Mean nearest-neighbour distance of Li2HCl (R-3m) as a function of biaxial strain in the (0001) plane

Calculations in VASP with vdW-DF-cx are used here. They should find the biaxial strain in the (0001) plane at which Li2HCl (R-3m) reaches a mean nearest-neighbour distance of 2.32 Å, within 0.01 Å. For this search, the available settings are 0, +1, +2 and +3 %. Values in between cannot be calculated.

First try: +1 %. This gives 2.34 Å. We know that stretching a crystal usually moves its atoms apart. The current value is too high. This points to 0 % as the next setting. The result is 2.32 Å. The result matches 2.32 Å within the tolerance. We stop here.